This section seeks, among 12 crystals of four elements, a crystal whose formation energy equals −1.0333 eV/atom to within 0.0800 eV/atom, with each candidate calculated in turn using PBE as implemented in VASP 6.6.1.

For all candidates the mean atomic mass is known in advance, as the following table shows.

| candidate | structure | mean atomic mass (u) |
|---|---|---|
| Nb2Mn4FeCo | P1 | 65.04 |
| NbAlCoNi | P4mm | 59.38 |
| TaSi2BiO8 | I-4m2 | 47.84 |
| AlGa5SbAs5 | P2 | 72.66 |
| Li3ScCl4F2 | I4/mmm | 24.56 |
| ZrTaSiGe | Pmmm | 93.22 |
| CaZn2TeS2 | Imm2 | 60.43 |
| TiCoRu3Si10 | R3m | 46.06 |
| TiTaCoRu | P4mm | 97.20 |
| In4PClO4 | C2/m | 58.97 |
| Co2Ni3Pd3Ge8 | Pm | 74.64 |
| Li4Co3RuO8 | R-3m | 27.10 |

The choice of candidates is guided by earlier results for crystals of four elements, in which the formation energy is mostly higher where the mean atomic mass is higher.

1. The search begins with ZrTaSiGe, whose formation energy comes out as −0.3449 eV/atom.
2. Since this is too high, a crystal with a lower mean atomic mass is taken next: Co2Ni3Pd3Ge8, with a mean atomic mass of 74.64 u, which gives −0.3117 eV/atom.
3. With Co2Ni3Pd3Ge8, the result moves away from the target rather than towards it, indicating that the mean atomic mass is not the whole story. The search continues with the remaining candidates. With the value too high, the next choice is In4PClO4, which has a lower mean atomic mass of 58.97 u and gives −1.0216 eV/atom.

It follows that this is the crystal being looked for, found after three runs.